Target: a band gap of 1.416 eV, within 0.300 eV, among 13 crystals of two elements. Candidates are calculated one at a time with HSE06+D3(BJ) in VASP 6.6.1. Structures: relaxed with PBEsol prior to these calculations. The mean atomic mass of each candidate is already known:

```
candidate,structure,mean atomic mass (u)
CaCl2,fluorite,36.99
HgTe,zinc blende,164.09
CaO,rock salt,28.04
ZnTe,NiAs type,96.49
InP,zinc blende,72.90
Si3As4,I-43d,54.85
Au2As,cubic Laves,156.29
SiO2,P6_3/mmc,20.03
AlN,zinc blende,20.49
CdTe,zinc blende,120.00
SiC,zinc blende,20.05
AlP,zinc blende,28.98
ZnTe,zinc blende,96.49
```

The choice relies on earlier results for crystals of two elements: where the mean atomic mass is higher, the band gap is mostly smaller.

The first candidate is ZnTe (zinc blende), with a band gap of 2.281 eV. A candidate with a higher mean atomic mass should bring the value down. The next one is Au2As, whose mean atomic mass is 156.29 u, and it gives 0.000 eV. From a straight line through the last two points, the target corresponds to a mean atomic mass of about 119.17 u. CdTe, at 120.00 u, comes nearest among those left and yields 1.553 eV. This meets the target. Result: CdTe, 1.553 eV, after three runs.